Exercise: choosing from films with (100) faces by ionisation energy

The target was an ionisation energy of 7.62 eV, with a tolerance of 0.10 eV, and the candidates were 12 films with (100) faces. Each run used PBEsol in Quantum ESPRESSO 7.5 and covered a single candidate. The table below lists the mean nearest-neighbour distance of each candidate, taken from earlier calculations.

```
candidate         crystal structure    film  mean nearest-neighbour distance (Å)
KLaTi2O6(100)                 I-42m  10.9 Å                               1.9906
TiO2(100)                    rutile   6.9 Å                               1.8673
Si3Ge2C(100)                  I-4m2   3.6 Å                               2.0759
Sr2HfTiO6(100)                 I4/m  11.2 Å                               2.0409
HfTiO4(100)                  Pmn2_1   5.8 Å                               1.8361
GaTlSe2(100)                 I4/mcm   8.0 Å                               2.6218
Sc2GeTe2Se2(100)               Imm2  11.2 Å                               2.6220
SiGeO4(100)                 P-42_1m   4.3 Å                               1.7410
ZrGeO4(100)                    Cmmm  13.1 Å                               1.9093
In5SbP4(100)                  I-4m2   4.3 Å                               2.5131
YOF(100)                     P4/nmm   9.5 Å                               2.2258
Zn5Te4Se(100)                   I-4   9.5 Å                               2.4901
```

Among films with (100) faces, earlier results showed that the ionisation energy was mostly lower where the mean nearest-neighbour distance was larger. The search followed this trend.

We began with Si3Ge2C(100) and obtained 4.32 eV.

The value lay below the target, so the search moved to a smaller mean nearest-neighbour distance. For SiGeO4(100), with 1.7410 Å, the calculation gave 8.68 eV.

Drawing a straight line through the last two results, we estimated that the target lay at a mean nearest-neighbour distance of about 1.8224 Å. The closest remaining candidate was HfTiO4(100) (1.8361 Å), which gave 7.60 eV.

The result was within the tolerance of the target, which identified this crystal as the one sought.